## A screen of crystals that contain sulfur by linear thermal expansion coefficient at 300 K

Which of 9 crystals that contain sulfur has a linear thermal expansion coefficient at 300 K of 21.8 ×10⁻⁶/K, within 0.4 ×10⁻⁶/K? The linear thermal expansion coefficient at 300 K is calculated with PBEsol in VASP, one candidate at a time.

The table below lists the formation energy of each candidate, taken from earlier calculations.

```
candidate,structure,formation energy (eV/atom)
Li2S,antifluorite,-1.360
TiS,NiAs type,-1.589
LaPb3S4,Pm-3m,-0.924
PtSnS4,P2/m,-0.227
ZnS,P6_3mc,-0.814
MgS,rock salt,-1.492
La4P3S,Pm-3m,-1.779
ZnHgS2,P-4m2,-0.477
MgCd2TeS2,P3m1,-0.720
```

To choose among the candidates, we use what earlier results for crystals that contain sulfur show: a higher formation energy mostly comes with a smaller linear thermal expansion coefficient at 300 K.

We begin with LaPb3S4. Its linear thermal expansion coefficient at 300 K comes out as 16.7 ×10⁻⁶/K. The value is too low. A lower formation energy should help, so Li2S (-1.360 eV/atom) is next. Its result is 21.9 ×10⁻⁶/K. The search ends with this crystal, after two runs.